# Selecting from films with (111) faces by surface energy

Here the search runs over 14 films with (111) faces, seeking a surface energy of 2.759 J/m² within 0.080 J/m². We compute one candidate at a time, with PBEsol in VASP 6.6.1. Earlier calculations give the following values of mean nearest-neighbour distance for the candidates.

```
candidate      crystal structure    film  mean nearest-neighbour distance (Å)
LaTl3(111)            Cu3Au type  11.1 Å                                3.320
Co3Mo(111)            Cu3Au type   4.1 Å                                2.377
Cd3Ni(111)            Cu3Au type   9.5 Å                                2.745
Mg3Pd(111)            Cu3Au type   4.8 Å                                2.717
ZnAg3(111)            Cu3Au type   6.9 Å                                2.815
Mg3Sc(111)            Cu3Au type   7.8 Å                                3.135
Pr(111)                      fcc   5.2 Å                                3.177
La(111)                      fcc  11.8 Å                                3.509
VPt3(111)             Cu3Au type   4.5 Å                                2.524
Cu2O(111)                  Pn-3m   4.9 Å                                1.824
TiPt3(111)            Cu3Au type   4.5 Å                                2.572
Ni3Pt(111)            Cu3Au type   6.2 Å                                2.502
Nb(111)                      bcc   3.8 Å                                2.543
Cs2SnBr6(111)              Fm-3m   6.2 Å                                2.857
```

Earlier results for films with (111) faces show that those with a larger mean nearest-neighbour distance mostly have a lower surface energy. This guides the choice of the next candidate.

We calculate Pr(111) first and obtain 1.069 J/m². To bring the value up, we pick Co3Mo(111), whose mean nearest-neighbour distance of 2.377 Å is smaller. This yields 2.738 J/m². The search is therefore over: this crystal meets the requirement.